The question is which biaxial strain in the (001) plane gives ScRu (CsCl type) a mean nearest-neighbour distance of 2.754 Å, within 0.001 Å. It is answered by calculations with PBEsol, carried out in the unnamed plane-wave code. Calculations are available only at the following settings: -1, -0.5, 0, +0.5 and +1 %.

The search begins at 0 %, which gives 2.743 Å. It is known that stretching a crystal usually moves its atoms apart. With the current value too low, the next run therefore uses +1 % and returns 2.754 Å. As this falls within the tolerance, the search is complete.